### Finding a desired Grüneisen parameter among crystals of space group P4/nmm that contain selenium

Target: a Grüneisen parameter of 1.353, within 0.010. Candidates: 9 crystals of space group P4/nmm that contain selenium. Method: PET-OMAD-S in UPET, one candidate per run. Earlier calculations give the formation energy of each candidate:

| candidate | formation energy (eV/atom) |
|---|---|
| RbLiSe | -1.2009 |
| ZrSiSe | -1.1864 |
| CsLiSe | -1.2196 |
| NaLiSe | -1.1697 |
| TiSiSe | -0.9691 |
| HfGeSe | -1.0255 |
| HfSiSe | -1.0871 |
| KLiSe | -1.2235 |
| HfSnSe | -0.7649 |

For crystals of space group P4/nmm that contain selenium, formation energy and Grüneisen parameter mostly rise together in earlier results. A higher formation energy therefore suggests a larger Grüneisen parameter.

First, NaLiSe: the Grüneisen parameter is 1.427. Since the value is too high, we try KLiSe. Its formation energy of -1.2235 eV/atom is lower. The result is 1.351. The tolerance is met. The search is complete after two runs.